# Which biaxial strain in the (001) plane gives IrRu (P4/mmm) the wanted mean nearest-neighbour distance

This entry searches for the biaxial strain in the (001) plane at which IrRu (P4/mmm) has a mean nearest-neighbour distance of 2.7249 Å, within 0.0007 Å. All runs use MACE-MPA-0 in MACE. Runs are available only at 0, +0.75, +1.5 and +2.25 %.

Starting at 0 % gives 2.7136 Å.

The value is too low, and stretching a crystal usually moves its atoms apart. So +1.5 % comes next. It gives 2.7247 Å. This is within the tolerance. The search ends.